### Matching a given elastic constant C33 among crystals that contain gallium

The aim is to find which of 12 crystals that contain gallium has an elastic constant C33 of 146 GPa, within 9 GPa. The elastic constant C33 is calculated for one candidate at a time with SevenNet-0 in SevenNet. For each candidate, the mean nearest-neighbour distance has been determined in earlier calculations:

```
candidate,structure,mean nearest-neighbour distance (Å)
La2AlGaO6,R-3,2.04
Al2GaBAs4,P3m1,2.34
GaInO3,R3c,1.99
GaBiO3,P6_3/mmc,2.05
Sc2AlGa2N5,R3m,2.14
GaAuSn2O6,R3,2.08
Zr2GaC,P6_3/mmc,2.48
Na2GaCoO4,P-3m1,2.12
Zn2GaAgS4,I-42m,2.36
MgGaCd,I-4m2,2.88
Ga3InSb2P2,R3m,2.50
Ti6GaBSb,P-6,2.55
```

The choice was guided by a trend found in earlier results for crystals that contain gallium: where the mean nearest-neighbour distance is larger, the elastic constant C33 is mostly lower. For the first candidate, GaBiO3, the elastic constant C33 comes out as 216 GPa. This result is too high, so a crystal with a larger mean nearest-neighbour distance is taken next: Sc2AlGa2N5, with 2.14 Å. It gives 432 GPa. Sc2AlGa2N5 does not follow the rule of thumb, as its result lies further from the target. Factors other than the mean nearest-neighbour distance thus contribute. The search proceeds. To lower the result, a candidate with a larger mean nearest-neighbour distance is selected: MgGaCd (2.88 Å), giving 56 GPa. The value falls short of the target. The next candidate therefore has a smaller mean nearest-neighbour distance: Ga3InSb2P2, at 2.50 Å, which gives 77 GPa. The result lies below the target, so Al2GaBAs4, whose mean nearest-neighbour distance is smaller at 2.34 Å, is calculated next. It yields 149 GPa. Its value lies within the tolerance, and it is thus the crystal sought.